Question: which of 12 oxygen-doped crystals has a change in volume per atom of 0.527 %, within 0.040 %? The change in volume per atom is calculated one candidate at a time with PBEsol in VASP.

From earlier calculations, the distance to the site's neighbours of each candidate is known:

```
candidate,crystal structure,defect,mean distance to neighbours (Å)
ScN,I4/mmm,"O-doped, −1% biaxial strain in the (001) plane, cell of 32 atoms",2.255
TaNbC2,Pmm2,"O-doped, cell of 32 atoms",2.292
Si2GeN4,Cc,"O-doped, cell of 28 atoms",1.861
Sc3AlN4,Cmmm,"O-doped, cell of 32 atoms",2.239
Al5GaP3N3,Cm,"O-doped, cell of 36 atoms",2.037
Ga2In4As3P3,P3m1,"O-doped, cell of 36 atoms",2.251
Zr4C3N,R-3m,"O-doped, cell of 32 atoms",2.375
TiSi5N8,Pm,"O-doped, cell of 28 atoms",1.821
Zr3HfN4,Pm-3m,"O-doped, cell of 64 atoms",2.345
Cs2WCl6,Fm-3m,"O-doped, cell of 36 atoms",1.724
Ga3InN4,P3m1,"O-doped, cell of 32 atoms",2.099
YSc3AlN5,Cm,"O-doped, cell of 30 atoms",2.304
```

Earlier results for oxygen-doped crystals show that those with a larger distance to the site's neighbours mostly have a smaller change in volume per atom. This guides the choice of the next candidate. First candidate: O-doped ScN, change in volume per atom −0.174 %. The result is too low. Moving to a smaller distance to the site's neighbours, O-doped Al5GaP3N3 at 2.037 Å gives 0.518 %. This crystal matches the target within the tolerance, which ends the search after two runs.